## Selecting one of the crystals that contain tin by band gap

Using VASP 6.6.1 with r2SCANh, the band gap is calculated for candidates from 15 crystals that contain tin, one at a time, until one reaches 0.91 eV within 0.10 eV. Note on method: the structures were relaxed with r2SCAN ahead of, and independently of, the calculations reported here.

The search is guided by the mean atomic mass, which is already known for all candidates:

```
candidate,mean atomic mass (u)
Cu4Hg2GeSnSe8 (Amm2),92.40
GeSn3O8 (Pmmm),46.40
Rb2SnCl6 (Fm-3m),55.82
Ba2ZrSnO6 (P4/mmm),58.06
ZrTiPd2Sn2 (P-4m2),98.23
Be2GeSnSb4 (I-4),87.05
Ag2SnTe3 (Cmc2_1),119.54
BaZrTiSnO6 (P4mm),49.11
Zn2Sn2SbAs3 (C2),89.34
Ba2TiSnO6 (Fm-3m),53.72
Be2GeSnAs4 (I-4),63.63
ZrPdSn (half-Heusler),105.45
HfW2SnO10 (Pm),58.92
Cs2SnCl6 (Fm-3m),66.36
Ba4ZrTiSn2O12 (I4/mmm),55.89
```

In earlier work on crystals that contain tin, those with a higher mean atomic mass were mostly found to have a smaller band gap. Candidates are picked with this in mind.

1. Cs2SnCl6 is taken first, and its band gap is 3.96 eV.
2. Since the result is above the target, Ag2SnTe3 is chosen next for its higher mean atomic mass of 119.54 u. Its result is 0.68 eV.
3. With the value below the target, a candidate with a lower mean atomic mass is needed, and ZrPdSn (105.45 u) gives 0.95 eV.

This meets the target of 0.91 eV to within tolerance, and the search among the crystals ends.